**Finding a crystal with a chosen band gap among crystals of space group Pca2_1**

PBEsol calculations in VASP, one candidate at a time, are used to find which of 11 crystals of space group Pca2_1 has a band gap of 2.126 eV to within 0.100 eV. The table lists the volume per atom of each candidate, taken from earlier calculations.

```
candidate  volume per atom (Å³)
HfS2                     19.038
MgSnO3                   10.992
PdSeS                    19.801
LiSnNO                   12.945
LiGeNO                   10.897
ZrSe2                    22.484
LiSiNO                    9.824
MgZnSe2                  24.231
PdPtTe4                  23.712
SnPbO3                   14.784
PdTeSe                   21.386
```

The choice of candidates follows a trend seen earlier for crystals of space group Pca2_1. Those with a larger volume per atom mostly have a smaller band gap.

First candidate: PdTeSe, band gap 0.000 eV. Too low. SnPbO3, whose volume per atom is 14.784 Å³, is smaller in volume per atom and gives 2.111 eV. That is within the tolerance around the target of 2.126 eV, so this crystal is the answer. The search took two runs.